Which of these 14 crystals of space group P6_3/mmc has a formation energy of −1.26 eV/atom, within 0.06 eV/atom? The formation energy is calculated with PBEsol in Quantum ESPRESSO, one candidate at a time. For each candidate, the mean atomic mass is already available:

```
candidate,mean atomic mass (u)
Cu3Sn,77
YScO3,36
RbAuTe,137
TlCuO2,75
GaCuS2,49
MgTiN2,25
Zr4AlN3,54
NaLiS2,24
SrIn2P2,76
CoPdGe,79
HfMn2,96
MoC,54
CsNiCl3,60
V2AsC,47
```

For crystals of space group P6_3/mmc, earlier results point to a rule: a higher mean atomic mass usually means a higher formation energy. That guides the choice of candidates.

The search begins with RbAuTe, at −0.60 eV/atom. Since that is too high, we pick HfMn2, whose mean atomic mass is lower at 96 u. Its result is −0.30 eV/atom. HfMn2 didn't behave as the rule of thumb suggests, and the result drifted from the target. Other factors besides the mean atomic mass matter here, and we keep going. Since that is too high, we pick CsNiCl3, whose mean atomic mass is lower at 60 u. Its result is −1.26 eV/atom. This crystal is the one we were after, and the search ends.